In search of the right pressure: the density of AlBN2 (C2/m)

At which pressure does the density of AlBN2 (C2/m) reach 2.63 g/cm³, within 0.02 g/cm³? Calculations with rev-vdW-DF2 in VASP are used to answer this question. Calculations are available only at the following settings: 0, 1.5, 3 and 4.5 GPa.

An initial run is made at 0 GPa, and it gives 2.51 g/cm³. It is well established that pressure raises the density. As the current result was too low, the setting 3 GPa was the sensible next choice, and it returned 2.73 g/cm³. On a linear estimate from the last two runs, the target lies near 1.6 GPa. The nearest setting on offer is 1.5 GPa, with a result of 2.63 g/cm³. The value is acceptably close to 2.63 g/cm³, and no further runs are required.